Calculations with rSCAN in VASP 6.6.1 were made one candidate at a time to find which of 8 crystals that contain potassium had an effective electron mass of 0.360 mₑ, with a tolerance of 0.010 mₑ. Relaxation of the crystal structures had been carried out earlier, with r2SCAN.

Values of the band gap, known for each candidate from earlier work, are given in the table below.

\begin{tabular}{lr}
\hline
candidate & band gap (eV) \\
\hline
KInBr2 (P-3m1) & 3.1 \\
KAlF4 (I-4m2) & 7.5 \\
KNaBr2 (P-3m1) & 4.8 \\
KAgBr2 (P-3m1) & 2.8 \\
K2SeBr6 (Fm-3m) & 1.9 \\
K2SnCl6 (P4/mnc) & 3.2 \\
CsKAl2F8 (P-4m2) & 7.5 \\
K2TaSbO6 (P4/mmm) & 1.2 \\
\hline
\end{tabular}

Earlier results for crystals that contain potassium had shown that those with a larger band gap mostly had a larger effective electron mass, and this guided the choice. For K2SnCl6, the first candidate, the effective electron mass was 0.628 mₑ. The value lay above the target. The next candidate therefore had a smaller band gap: K2TaSbO6, with 1.2 eV, which gave 0.254 mₑ. A straight line through the two most recent results met the target at a band gap of about 1.8 eV. Since K2SeBr6 came nearest with 1.9 eV, it was taken next and gave 0.356 mₑ. This crystal matched the target, and the search was complete after three runs.